To find the pressure that brings the density of K3NaCrCl6 (R-3m) to 2.72 g/cm³ (within 0.03 g/cm³), a series of r2SCAN calculations was run in VASP 6.6.1. Runs are available only at 0, 2, 4 and 8 GPa.

The first run, at 0 GPa, gives 2.13 g/cm³. At this stage the value is too low. Given that pressure raises the density, 2 GPa is the setting to try. It returns 2.34 g/cm³. On a linear estimate the target lies at about 5.6 GPa. Running at the nearest available setting, 4 GPa, yields 2.50 g/cm³. Drawing a straight line through the last two results puts the target near 6.8 GPa. At 8 GPa, the nearest setting available, the result is 2.73 g/cm³. Since this is within tolerance, the search ends after four runs.